Screening crystals that contain sodium for a given band gap

Among 9 crystals that contain sodium, a crystal with a band gap of 5.11 eV is sought, with a tolerance of 0.20 eV. Each candidate is calculated in turn, using HSE06@PBE in GPAW. Structural relaxation preceded these calculations and was done with PBEsol.

The candidates and their known mean atomic masses are listed below.

| candidate | structure | mean atomic mass (u) |
|---|---|---|
| NaLaZnCd3P4 | Pm | 69 |
| CsNaH2O2 | Pm | 32 |
| NaPTeSe | P3m1 | 65 |
| NaLaZr2O6 | Imm2 | 44 |
| NaTa3O8 | Pmmn | 58 |
| NaBiTeSe | R3m | 110 |
| Na2SnPbI6 | P4/mmm | 113 |
| Na2CaSnO4 | C2/m | 34 |
| Na6BrClO2 | Fm-3m | 29 |

Among crystals that contain sodium, a higher mean atomic mass mostly goes with a smaller band gap, as earlier results show. The search uses this to choose the next candidate.

1. The first candidate is NaLaZr2O6. Its band gap comes out as 5.69 eV.
2. Since the result lies above the target, a crystal with a higher mean atomic mass is taken next: NaPTeSe, at 65 u, which gives 0.29 eV.
3. Since the result is too low, NaTa3O8 is chosen next for its lower mean atomic mass of 58 u. It yields 5.06 eV.

With this result, the target of 5.11 eV is met within the tolerance. The crystal sought has thus been found.